Target: a volume per atom of 16.9 Å³ (tolerance 0.1 Å³) for Ti2FeS4 (spinel), to be reached by adjusting the biaxial strain in the (111) plane. Method PBEsol, code GPAW 26.7.0. The choice of setting is restricted to -1.5, 0, +1.5 and +3 %.

The first run, at 0 %, gives 17.2 Å³. The result so far is too high, and stretching a crystal usually gives it more volume. This points to -1.5 %. Result: 16.9 Å³. This matches the target within tolerance. Two runs in total.